At which biaxial strain in the (001) plane does the minimum direct gap of AlN (zinc blende) come to 5.448 eV, to within 0.020 eV? This is answered here by HSE06 calculations using the unnamed plane-wave code. The calculations were performed on structures previously relaxed at the PBEsol level. The available settings are restricted to -1.6, -0.8, 0, +0.8 and +1.6 %.

The search is begun at 0 %, where 5.497 eV is found.

This is too high. Since one run does not show which direction to take, a second run is made at +0.8 %, giving 5.382 eV. The results for 0 % and +0.8 %, two adjacent settings, bracket the target of 5.448 eV, yet neither lies within the tolerance, so no setting can be given. Of the two, 0 % comes closest, with 5.497 eV. The target is reached at about +0.34 % when a straight line is drawn between the two results.